Which of 9 crystals of space group I-42m reaches an effective hole mass of 0.4 mₑ, within 0.1 mₑ, is settled by calculation. With r2SCAN in VASP 6.6.1, the candidates are treated one at a time. Previous calculations provide the band gap for all candidates. They are shown in the table that follows.

| candidate | band gap (eV) |
|---|---|
| BaAl2SnO6 | 1.376 |
| HfTi3O8 | 2.934 |
| ZnAg2SiS4 | 1.660 |
| Na2BeSnSe4 | 0.823 |
| Ga3InAs4 | 0.612 |
| In4GeP2Te | 0.299 |
| Na2SrPbS4 | 2.060 |
| Mg2ScCuS4 | 2.197 |
| SrAl2SnO6 | 1.438 |

Within crystals of space group I-42m, earlier results show a larger band gap mostly paired with a larger effective hole mass, and this is what guides the choice here. Starting with BaAl2SnO6, we find an effective hole mass of 1.1 mₑ. The result lies above the target. We therefore turn to a crystal with a smaller band gap, namely Ga3InAs4 (0.612 eV), and obtain 0.1 mₑ. Joining the last two results by a straight line, we expect the target at a band gap of about 0.841 eV. Among those left, Na2BeSnSe4 (0.823 eV) is nearest and gives 1.0 mₑ. The search therefore finishes without finding the crystal it was meant to find. From the values obtained and the rule behind the choice of candidates, one expects that crystal to have a band gap in the range from 0.612 eV to 0.823 eV. The candidates still untried all lie outside this range. The closest value seen so far is 0.1 mₑ, obtained for Ga3InAs4.